This search went through 12 crystals that contain calcium to find one with a Young's modulus of 56 GPa, within 4 GPa, with the Young's modulus obtained for each candidate in turn from MACE-MPA-0 calculations in MACE. Earlier calculations had given the mean nearest-neighbour distance for every candidate. The values were as follows.

| candidate | structure | mean nearest-neighbour distance (Å) |
|---|---|---|
| Ba2CaNb3O9 | Cmmm | 2.2135 |
| Ca2ZnCl2O2 | I4/mmm | 2.3495 |
| SrCaCd2 | Heusler | 3.4412 |
| CaMg5W2O12 | P-1 | 1.9824 |
| CaOsS3 | I4/mcm | 2.4882 |
| CaPbO2 | Pmma | 2.3208 |
| CaMoSnO6 | P312 | 2.0256 |
| Ca4SeCI2 | C2/m | 2.7749 |
| Ca4SbPO | Cmcm | 2.6265 |
| CaOsS3 | Pnma | 2.4548 |
| BaCaGa8 | Cmmm | 2.7743 |
| Ca2LiGa | Heusler | 3.2389 |

We used a trend seen in earlier results for crystals that contain calcium: a larger mean nearest-neighbour distance mostly went with a lower Young's modulus.

First, SrCaCd2 was calculated, giving a Young's modulus of 40 GPa. Because the last result was too low, Ca2LiGa, with a smaller mean nearest-neighbour distance of 3.2389 Å, was calculated next and gave 48 GPa. The result was below the target, and we moved to a smaller mean nearest-neighbour distance with BaCaGa8 (2.7743 Å), which gave 54 GPa. BaCaGa8 met the target of 56 GPa with 54 GPa, after three runs.